The lattice parameter a of Ta2C (CdI2 type) should come to 3.086 Å, within 0.001 Å. Runs with r2SCAN in VASP 6.6.1 search for the pressure that gives it. Calculations can be done at 0, 2.5, 5 and 7.5 GPa and at no other settings.

The search starts at 0 GPa, which gives 3.113 Å.

Pressure usually shortens the lattice parameters. With the current value too high, the next setting is 2.5 GPa, which yields 3.104 Å.

A straight line through the last two runs reaches the target at about 7.5 GPa. The nearest available setting, 7.5 GPa, gives 3.086 Å.

The result is within tolerance, which ends the search after three runs.